The aim was to find the pressure at which the effective electron mass of Mg2TiGeO6 (R3) reached 1.533 mₑ, within 0.010 mₑ. This was determined by calculations with PBE in SIESTA. The atomic positions and cell shapes were taken from an earlier relaxation with r2SCAN. No settings other than 0, 5, 10, 15 and 20 GPa could be used for the runs.

Starting at 0 GPa, the calculation gave a value of 1.380 mₑ. Because the opening run sat at an extreme of the range and its result fell short of the target, the search continued from the one side left open. Setting 5 GPa was tried next and yielded 1.432 mₑ. A straight line through the last two results reached the target at about 14.7 GPa. The nearest available setting was 15 GPa, which gave 1.532 mₑ. This met the target of 1.533 mₑ within the tolerance, and no further runs were made.